The question is which biaxial strain in the (001) plane gives NiO (rock salt) a density of 6.51 g/cm³, with a tolerance of 0.01 g/cm³. SevenNet-0 calculations in SevenNet 0.13.0 settle it. The choice is limited to -0.8, 0, +0.8 and +1.6 %, since calculations are possible at these settings and at no others.

The first run, at +1.6 %, gives 6.45 g/cm³. It is known that stretching a crystal usually lowers its density. Because the current value is too low, the next run used +0.8 % and obtained 6.52 g/cm³. This is within the tolerance. The search is complete after two runs.